The question here is at which share of Cu replaced by Al the lattice parameter c of SrCuO2 (P4/mmm) reaches 3.427 Å, within 0.002 Å. We answer it with PBEsol calculations in the unnamed plane-wave code. Runs can only be done at the following settings: 0, 8.33, 12.5 and 25 %.

We start at 25 % and get 3.392 Å. The first run already used the setting at one end of the range, and the result came out too low. That leaves only the settings on one side, so the next run uses 12.5 %, which gives 3.411 Å.

The last two runs, joined by a straight line, point to about 2.0 %. So we take 0 %, the closest available setting, which gives 3.426 Å. This is close enough to the target of 3.427 Å, which ends the search after three runs.

All runs mentioned so far are listed below in the order they were carried out.

| share replaced (%) | c (Å) |
|---|---|
| 25 | 3.392 |
| 12.5 | 3.411 |
| 0 | 3.426 |